### On the strain along [001] under uniaxial stress required for a given uniaxial stress in AgSbS2 (C2/c)

The aim is to find the strain along [001] under uniaxial stress at which AgSbS2 (C2/c) has a uniaxial stress of 0.26 GPa, to within 0.05 GPa. Calculations were carried out with r2SCAN in VASP 6.6.1. Runs can be carried out at -1.5, -0.75, +0.75 and +1.5 % and at no other settings.

The search begins at -0.75 %, where the result is -0.27 GPa. So far the value is too low. It is known that more stretching needs more tensile stress. The search therefore continues with +1.5 %, and the result is 0.50 GPa.

Fitting a straight line to the two most recent points suggests about +0.80 %. The closest setting that can be used is +0.75 %, where the result is 0.26 GPa. As this lies within the tolerance around the target value, 0.26 GPa, the search stops here after three runs.